**Tuning HfTiCN (P4/mmm) to a target density by way of the biaxial strain in the (001) plane**

Goal: find the biaxial strain in the (001) plane at which the density of HfTiCN (P4/mmm) reaches 9.168 g/cm³, within 0.020 g/cm³. Calculations with MACE-MPA-0 in MACE 0.3.16 answer this. Runs are possible only at 0, +0.75, +1.5 and +2.25 %.

First run at +0.75 % gives 9.396 g/cm³.

Current result too high, and stretching a crystal usually lowers its density, so the search moves to +1.5 %. Result: 9.284 g/cm³.

A straight line through the last two runs reaches the target at about +2.28 %. The nearest available setting is +2.25 %, which gives 9.173 g/cm³.

Target reached within the tolerance after three runs, so no further runs are needed.